### Which strain along [010] under uniaxial stress brings the volume per atom of SiGe6Pb (Amm2) to a set value

The question is which strain along [010] under uniaxial stress gives SiGe6Pb (Amm2) a volume per atom of 25.39 Å³, to within 0.02 Å³, and it is answered by PBE calculations in GPAW 26.7.0. Here the available settings are -1.6, -0.8, 0, +0.8 and +1.6 %, and results exist for no others.

A first calculation at 0 % yields 25.61 Å³.

As the value we have is too high, we use the fact that stretching a crystal usually gives it more volume to decide where to go next. This points to −0.8 %, for which the calculation gives 25.49 Å³.

A linear estimate based on the last two runs gives about −1.47 %. The nearest possible setting, −1.6 %, yields 25.38 Å³.

That is close enough to the target, and the search is complete after three runs.

The table below lists every run described above, in the order in which it was carried out.

```
strain (%),volume per atom (Å³)
0,25.61
-0.8,25.49
-1.6,25.38
```